Candidates from films with (001) faces that contain antimony with a prescribed work function

We sought, among 12 films with (001) faces that contain antimony, a crystal with a work function of 4.0 eV, within 0.1 eV. The work function was calculated for one candidate at a time with PBEsol in VASP. Each candidate's mean nearest-neighbour distance is already known from earlier calculations, and the values are tabulated as follows.

```
candidate,crystal structure,film,mean nearest-neighbour distance (Å)
LaYSb2(001),–,"12 Å, La at the surface",3.06
ZrSb(001),–,"8 Å, Sb at the surface",2.89
RuSbTe(001),P2_1/c,12.1 Å,2.55
NiSbS(001),P2_13,5.9 Å,2.32
Ba2BiSb2(001),Immm,5.0 Å,3.31
SbTe2I(001),Pmma,11.3 Å,2.90
BiSb(001),P2/c,6.4 Å,2.91
PdSb2(001),C2/c,12.0 Å,2.64
Ni3Sn2Sb2(001),C2/m,5.1 Å,2.52
LaSb(001),rock salt,19.4 Å,3.19
RuSbS(001),P2_1/c,8.6 Å,2.36
Ni2PdSb4(001),C2/m,5.3 Å,2.57
```

Previous results for films with (001) faces that contain antimony show a general tendency for the work function to be smaller when the mean nearest-neighbour distance is larger, and candidates were chosen with this in mind.

The first calculation, for Ni2PdSb4(001), yields a work function of 4.4 eV. Being above the target, this result points to a larger mean nearest-neighbour distance. PdSb2(001), with 2.64 Å, was therefore calculated next and gives 4.5 eV. The result for PdSb2(001) moved away from the target, contrary to the rule of thumb, so the mean nearest-neighbour distance is evidently not the only factor. Since the result is too high, a candidate with a larger mean nearest-neighbour distance was selected, namely ZrSb(001) (2.89 Å), which gives 4.0 eV. This is the crystal sought, identified after three runs.